HfTi5C3N3 (Pm): shear strain between [001] and [010] required for a given mean nearest-neighbour distance

The aim was to find the shear strain between [001] and [010] at which the mean nearest-neighbour distance of HfTi5C3N3 (Pm) reached 2.0674 Å, within 0.0010 Å. This was determined by calculations with GFN1-xTB in tblite 0.8.0. Calculations could be carried out only at 0, +1.5, +3 and +4.5 %.

A first calculation at +4.5 % yielded 2.0570 Å.

The value from the first run was too low, and that run had already used a setting at the limit of the range. This left settings on one side only. The run with +3 % gave 2.0680 Å.

With this value inside the tolerance, the search was complete after two runs.